# Crystals of space group P-4m2 that contain copper: locating a crystal by its maximum atomic spin moment

The aim is to find, among 14 crystals of space group P-4m2 that contain copper, one with a maximum atomic spin moment of 2.734 μB (tolerance 0.100 μB). Each candidate is calculated in turn with PBEsol in VASP. Known mean nearest-neighbour distances from earlier calculations, per candidate:

| candidate | mean nearest-neighbour distance (Å) |
|---|---|
| KCrCuN2 | 2.126 |
| AlFeCu3Pd3 | 2.604 |
| CsVCuN2 | 2.184 |
| MgCuO2 | 1.953 |
| KMnCuN2 | 2.130 |
| CrFeCo3Cu3 | 2.466 |
| Co3Ni3CuPt | 2.473 |
| MnCoCu3Pd3 | 2.576 |
| CrCuTe2 | 2.554 |
| RbVCuN2 | 2.158 |
| NaVCuN2 | 2.079 |
| V2Cu3Ir3 | 2.586 |
| Mn2CoCuSb2 | 2.514 |
| KVCuN2 | 2.133 |

Earlier results for crystals of space group P-4m2 that contain copper show that those with a larger mean nearest-neighbour distance mostly have a larger maximum atomic spin moment. That guides the choice here.

The first run, for NaVCuN2, gives 0.751 μB.

Below target, so the next candidate has a larger mean nearest-neighbour distance: CrFeCo3Cu3 at 2.466 Å. It gives 2.730 μB.

The answer is CrFeCo3Cu3, with 2.730 μB against a target of 2.734 μB, after two runs.